**Strain along [100] under uniaxial stress as a means of setting the mean nearest-neighbour distance of AlGa2InSb4 (Pmm2)**

We seek the strain along [100] under uniaxial stress at which the mean nearest-neighbour distance of AlGa2InSb4 (Pmm2) equals 2.6864 Å to within 0.0005 Å. The calculations use r2SCAN as implemented in the unnamed code. Runs are limited to -1.5, -1, -0.5 and 0 %, and no intermediate settings are available.

The first run, at 0 %, gives 2.6887 Å. Physically, stretching a crystal usually moves its atoms apart. As the value so far is too high, the next run was made with −1 %, which yields 2.6831 Å. The last two results define a straight line that meets the target at about −0.41 %. At −0.5 %, the nearest setting available, the value is 2.6861 Å. The target value is thus reached within the tolerance, and the search ends at this point.